## Search for a target electron affinity among films with (110) faces

This section looks for an electron affinity of 2.8 eV, to within 0.1 eV, among 8 films with (110) faces. The electron affinity of each candidate is computed separately with LAK in VASP. All calculations start from structures relaxed with PBEsol.

For each candidate, the band gap from earlier calculations is given in the table.

```
candidate	crystal structure	film	band gap (eV)
PbSnS2(110)	P4/mmm	11.8 Å	1.34
YSc4N5(110)	I4/m	15.3 Å	0.81
CaTe(110)	rock salt	11.1 Å	1.70
SiGe(110)	zinc blende	9.8 Å, H-capped	1.67
AlN(110)	rock salt	15.7 Å	1.68
Li3ICl2(110)	I4/mmm	13.7 Å	5.41
AlIn2N3(110)	–	11 Å, Al at the surface	0.76
AlSb(110)	zinc blende	10.9 Å	0.88
```

For films with (110) faces, earlier results indicate that the electron affinity is mostly smaller where the band gap is larger. The choice of candidates follows this.

A first calculation for SiGe(110) gives 3.1 eV.

Being above the target, this calls for a larger band gap. CaTe(110), at 1.70 eV, gives 2.7 eV.

This result lies within the tolerance, so this crystal is the one looked for.